**Tuning the mean nearest-neighbour distance of Si2Ge3Sn (I-4m2) by biaxial strain in the (001) plane**

At which biaxial strain in the (001) plane does the mean nearest-neighbour distance of Si2Ge3Sn (I-4m2) reach 2.488 Å, within 0.002 Å? Calculations with PBEsol in GPAW 26.7.0 answer this. The available settings are limited to 0, +1, +2 and +3 %.

The first run, at 0 %, gives 2.456 Å. So far the value was too low. The next setting, +1 %, lies on the side indicated by the fact that stretching a crystal usually moves its atoms apart. Its result was 2.467 Å. A straight line through the last two runs reaches the target at about +2.9 %. The nearest available setting, +3 %, gives 2.487 Å. This meets the target of 2.488 Å within the tolerance, and the search stops after three runs.